We have 12 crystals of space group Pmm2 that contain selenium and want the one whose bulk modulus is 58.5 GPa, give or take 0.8 GPa. Using PET-OMAD-S in UPET, we compute the bulk modulus candidate by candidate.

Earlier calculations give us the mean nearest-neighbour distance of every candidate, listed below.

| candidate | mean nearest-neighbour distance (Å) |
|---|---|
| Zn6Te2SeS3 | 2.411 |
| ZnCdTeSe | 2.562 |
| Cd2Hg2Te2SeS | 2.651 |
| Mg2Hg2Te2SeS | 2.609 |
| In3AgSbAsSe2 | 2.649 |
| MgZn5Se6 | 2.449 |
| MgZnHg2Te2Se2 | 2.614 |
| BeCdSeS | 2.272 |
| Mg2CdHgSe4 | 2.589 |
| Cd8Te6SeS | 2.699 |
| BeCdTeSe | 2.422 |
| CdHgTeSe | 2.699 |

Earlier results give a guide for crystals of space group Pmm2 that contain selenium: when the mean nearest-neighbour distance is larger, the bulk modulus is mostly lower.

1. Our first calculation, for In3AgSbAsSe2, gives 48.9 GPa.
2. Too low, so we move to a smaller mean nearest-neighbour distance and try MgZn5Se6 (2.449 Å), which gives 59.0 GPa.

This is the crystal we were looking for, found after two runs.